For Si2GeC (P-4m2), the biaxial strain in the (001) plane is varied until the strain normal to the plane reaches 1.57 % within 0.20 %. Each run is a PBE calculation in VASP. No values are stored for settings other than -2, -1, +1 and +2 %.

At +1 %, the starting run gives −0.85 %. It is known that a crystal that is stretched in a plane usually gets thinner across it. With the current value too low, the next setting is −1 %, and it gives 0.66 %. Following a straight line through the last two points, the target should be reached near −2.2 %. At −2 %, the closest available setting, the result is 1.48 %. Since this lies within the tolerance of the target, no further runs are needed.

Each run mentioned so far is given below, in order of execution.

```
strain (%)  normal strain (%)
1                       −0.85
−1                       0.66
−2                       1.48
```